Which of 13 lanthanum-doped crystals has a substitution energy of 3.649 eV, within 0.200 eV? We calculated the substitution energy one candidate at a time with r2SCAN in VASP 6.6.1.

Earlier calculations provide the distance to the site's neighbours for the candidates, as summarised in the table.

| candidate | crystal structure | defect | mean distance to neighbours (Å) |
|---|---|---|---|
| YAuO2 | P6_3/mmc | La-doped, cell of 32 atoms | 2.4015 |
| SrB6 | Pm-3m | La-doped, cell of 56 atoms | 3.0726 |
| SrGa2 | P6/mmm | La-doped, cell of 24 atoms | 3.4041 |
| YAlO3 | Imma | La-doped, cell of 40 atoms | 2.4327 |
| Hf2SiGeO8 | I-4 | La-doped, cell of 24 atoms | 2.4225 |
| BaMg2 | P6_3/mmc | La-doped, cell of 36 atoms | 3.8260 |
| BaPtSi3 | I4mm | La-doped, cell of 25 atoms | 3.3332 |
| BaAlSi | P-6m2 | La-doped, cell of 24 atoms | 3.4828 |
| BaRh2 | cubic Laves | La-doped, cell of 24 atoms | 3.2167 |
| ZrHf2SnO8 | Pmmm | La-doped, cell of 24 atoms | 2.3095 |
| SrTiO3 | cubic perovskite | La-doped, cell of 40 atoms | 2.7239 |
| SrPd5 | P6/mmm | La-doped, cell of 36 atoms | 3.3399 |
| Sr2ZrTiO6 | I4/m | La-doped, cell of 30 atoms | 2.8146 |

In earlier results for lanthanum-doped crystals, the substitution energy was mostly lower where the distance to the site's neighbours was larger. The search uses this as a guide. A first calculation for La-doped SrB6 yields a substitution energy of -0.952 eV. As this falls short of the target, we moved to La-doped ZrHf2SnO8, a crystal with a smaller distance to the site's neighbours (2.3095 Å), which gives 4.476 eV. A straight line through the last two results puts the target at a distance to the site's neighbours of about 2.4258 Å. Of the remaining candidates, La-doped Hf2SiGeO8 (2.4225 Å) comes nearest, and it gives 3.726 eV. That is close enough to the target, 3.649 eV, and the search ends with this crystal after three runs.